Calculations with PBE in GPAW 26.7.0 serve to determine the pressure at which HfRh3 (Cu3Au type) reaches a density of states near the Fermi level of 0.790 states/eV per atom, within 0.004 states/eV per atom. The crystal structures had been relaxed with PBEsol before these calculations. Calculations can be carried out only at the following settings: 0, 5, 10, 15 and 20 GPa.

The first run, at 15 GPa, gives 0.782 states/eV per atom. To find the direction, a second run is made at 5 GPa, because the first value is too low. The result is 0.827 states/eV per atom.

With the target between the values at 5 GPa and 15 GPa, the next setting is 10 GPa, in between. The result is 0.803 states/eV per atom. None of the available settings gives a result within the tolerance. The target of 0.790 states/eV per atom falls between the results of the neighbouring settings 10 GPa and 15 GPa. 15 GPa is the closer of the two, with 0.782 states/eV per atom, and a straight line between both results meets the target at about 13.1 GPa.